Setting the volume per atom of CaSn3 (Cu3Au type) through the biaxial strain in the (110) plane

This section finds the biaxial strain in the (110) plane that gives CaSn3 (Cu3Au type) a volume per atom of 26.48 Å³. The tolerance is 0.10 Å³. PBEsol calculations in GPAW are used. Only the settings -3, -1.5, 0, +1.5 and +3 % can be used.

The first run, at 0 %, gives 25.72 Å³.

The value so far is too low. Since stretching a crystal usually gives it more volume, the next setting is +3 %. It gives 26.84 Å³.

A linear estimate from the last two runs puts the target near +2.0 %. We run at +1.5 %, the closest setting, and get 26.27 Å³.

The results for +1.5 % and +3 % lie on either side of 26.48 Å³. The two settings are neighbours, and both results miss the tolerance. +1.5 % is the closest, with 26.27 Å³. A straight line between the results reaches the target at roughly +2.1 %.